In this section I look among 10 crystals with the cubic perovskite structure for one whose formation energy is −0.4797 eV/atom, to within 0.1000 eV/atom. Each candidate was calculated in turn with LAK, using VASP.

For each candidate I already have the volume per atom from previous calculations, which the following table lists.

```
candidate  volume per atom (Å³)
CsSrH3                     23.1
KMgF3                      12.4
RbMgF3                     13.3
BaPbO3                     16.5
KTaO3                      12.9
ZrCdO3                     14.1
CsCaH3                     19.6
CsMgF3                     14.8
CsPbCl3                    36.9
BaZrO3                     15.2
```

For crystals with the cubic perovskite structure, previous results indicate that the formation energy is mostly higher when the volume per atom is larger. This tells me which candidate to take next.

The search starts with KTaO3. Its formation energy is −3.0382 eV/atom.

This is too low, so I turned to a crystal with a larger volume per atom: CsSrH3, whose volume per atom is 23.1 Å³. It gives −0.5142 eV/atom.

This is the crystal I was looking for, so the search ends here, after two runs.